Find, with PBEsol in VASP 6.6.1, the shear strain between [100] and [001] that gives Ba3HfTi2O9 (P4/mmm) a band gap of 1.743 eV within 0.005 eV. Runs are possible only at 0, +2.25, +4.5 and +6.75 %.

A first run at +2.25 % yields 1.730 eV. Too low, and one run shows no direction, so a second run follows at +4.5 %: 1.693 eV. Reversing direction, the run at 0 % gives 1.743 eV. The target of 1.743 eV is met within the tolerance, and the search stops here.